The Young's modulus should be 374.24 GPa, within 8.00 GPa. Candidates: 11 crystals that contain nitrogen, calculated in turn with PET-OMAD-S in UPET 0.3.1.

Known formation energies of the candidates, from earlier calculations:

```
candidate         formation energy (eV/atom)
GaBN2 (P3m1)                         −0.5802
HfTi3N2 (Amm2)                       −1.4441
Hf2Ti5N7 (Immm)                      −1.9334
Hf2Ti2VN5 (R-3m)                     −1.7620
LuScInN3 (Imm2)                      −1.1519
Ga5BP2N4 (P3m1)                      −0.4058
YSc3InN5 (Imm2)                      −1.5556
Hf3Si3N8 (P-6)                       −1.2689
TaNbN2 (P321)                        −1.3110
NaSiGeN3 (Cm)                        −0.7487
Ti3MoN4 (P-6m2)                      −1.4979
```

In earlier results for crystals that contain nitrogen, formation energy and Young's modulus mostly move in opposite directions: a higher formation energy goes with a lower Young's modulus. The next candidate is chosen on that basis.

Starting with NaSiGeN3: 236.42 GPa.

The result is too low. Moving to a lower formation energy, HfTi3N2 at −1.4441 eV/atom gives 303.66 GPa.

Too low, so a crystal with a lower formation energy is next: Hf2Ti2VN5 (formation energy −1.7620 eV/atom). It gives 378.02 GPa.

This crystal is the one that was looked for, and the search ends.